Among 8 crystals that contain tungsten, we seek one with a Fermi velocity of 3.727 ×10⁵ m/s, allowing a deviation of 0.200 ×10⁵ m/s. Each candidate is calculated separately with PBEsol, using Quantum ESPRESSO 7.5. The crystal structures used here had already been relaxed with r2SCAN before these calculations were run.

Each candidate's mean atomic mass was already known, and these values are collected below.

<table>
<tr><th>candidate</th><th>structure</th><th>mean atomic mass (u)</th></tr>
<tr><td>TaWC2</td><td>Pmm2</td><td>97.20</td></tr>
<tr><td>WMo</td><td>Cmmm</td><td>139.90</td></tr>
<tr><td>NbWC2</td><td>Pmm2</td><td>75.19</td></tr>
<tr><td>WMo</td><td>CsCl type</td><td>139.90</td></tr>
<tr><td>VWC2</td><td>Pmm2</td><td>64.70</td></tr>
<tr><td>NbW2Mo</td><td>Pm</td><td>139.13</td></tr>
<tr><td>ZrWC2</td><td>Pmm2</td><td>74.77</td></tr>
<tr><td>HfWC2</td><td>Pmm2</td><td>96.59</td></tr>
</table>

Earlier results for crystals that contain tungsten show that those with a higher mean atomic mass mostly have a higher Fermi velocity, and this guided the choice of candidates. For HfWC2, the first crystal tried, the result is 3.026 ×10⁵ m/s. The result is too low. A crystal with a higher mean atomic mass is chosen next, namely TaWC2, with 97.20 u, and the calculation gives 3.669 ×10⁵ m/s. That result matches the target of 3.727 ×10⁵ m/s, so this crystal is the one that was sought.